For ScGe2SbTe5 (P3m1), we look for the pressure that brings the band gap to 0.60 eV, within 0.01 eV. Each run uses HSE06 in VASP. Before these calculations, we relax the crystal structures with a different method, r2SCAN+rVV10. Here the calculations cover 0, 1, 2 and 3 GPa and no other settings.

The first run, at 0 GPa, gives 0.65 eV. Starting at an end of the range, we get a value that is too high. That leaves one direction to search in. 2 GPa comes next and gives 0.53 eV. Fitting a straight line to the last two results, we land at roughly 0.8 GPa. The closest setting is 1 GPa, and there we get 0.60 eV. We now hit 0.60 eV within the tolerance, which finishes the search after three runs.